The aim was to find the pressure at which the band gap of CuI (zinc blende) reached 2.78 eV, within 0.01 eV. Calculations with HSE06 in VASP 6.6.1 were used. The geometries came from an earlier relaxation with PBEsol. Runs were possible only at 0, 0.5, 1 and 2 GPa.

Run 1 was made at 0 GPa and gave 2.74 eV. The search opened at an extreme setting. The value there was under the target, so the next run moved inward to 1 GPa, which yielded 2.78 eV. As this lay within the tolerance, the search stopped here, having used two runs.